Runs with PBEsol in VASP search for the biaxial strain in the (0001) plane that brings the density of Nb2WMo2 (R-3m) to 11.65 g/cm³, within 0.02 g/cm³. The available settings are -3, -2, -1 and 0 %, and nothing in between can be run.

At -3 %, the first result is 11.78 g/cm³. Current value: too high. It is known that stretching a crystal usually lowers its density. Accordingly, -1 % comes next and gives 11.62 g/cm³. With the target bracketed by -3 % and -1 %, -2 % is tried next. Result: 11.70 g/cm³. The search ends without a match. Between the neighbouring settings -2 % and -1 % the target of 11.65 g/cm³ is crossed, yet both results miss the tolerance. -1 % comes closest, at 11.62 g/cm³. Linear interpolation puts the target near -1.4 %.

Every run mentioned so far is collected in the following table, first to last.

<table>
<tr><th>strain (%)</th><th>density (g/cm³)</th></tr>
<tr><td>-3</td><td>11.78</td></tr>
<tr><td>-1</td><td>11.62</td></tr>
<tr><td>-2</td><td>11.70</td></tr>
</table>